We seek the share of Bi replaced by Sb at which the formation energy of Bi6Te3Se4S2 (P-1) comes to -0.2093 eV/atom, within 0.0040 eV/atom. Each run is a calculation with rev-vdW-DF2 in VASP 6.6.1. Runs are possible at 0, 33.3, 50, 83.3 and 100 % and at no other setting.

The first run, at 100 %, gives -0.2019 eV/atom. With the first run at the edge of the range and its value too high, one side of the range is closed. The next run is at 50 %. Its value is -0.2587 eV/atom. The target is enclosed by the runs at 50 % and 100 %. At 83.3 %, inside that range, the value is -0.2206 eV/atom. The results for 83.3 % and 100 % enclose the target of -0.2093 eV/atom. These two settings are adjacent among those available. Neither is close enough to the target. The better of the pair is 100 %, at -0.2019 eV/atom. A straight line through both results crosses the target at roughly 93 %.